Among 11 crystals of space group R3c, the question is which has a formation energy of -0.646 eV/atom, within 0.080 eV/atom. To answer it, candidates are calculated in turn with PBE in CP2K 2026.2.

The table below lists the volume per atom of each candidate, taken from earlier calculations.

```
candidate,volume per atom (Å³)
HfCdO3,12.9
HfZnO3,11.8
NbCuO3,11.5
TiGaO3,10.6
AlGaO3,9.4
LiNbSe3,22.8
ZnSiO3,8.7
AlInO3,10.6
AlBiSe3,26.0
AlGaSe3,21.8
AlInS3,20.0
```

Earlier data on crystals of space group R3c show a tendency that helps here. Those with a larger volume per atom mostly also have a higher formation energy, and the next candidate is chosen accordingly.

The first candidate is AlInO3, with a formation energy of -2.175 eV/atom. Because this is too low, we try AlGaSe3, which has a larger volume per atom (21.8 Å³), and obtain -0.602 eV/atom. This crystal meets the target of -0.646 eV/atom, and the search stops after two runs.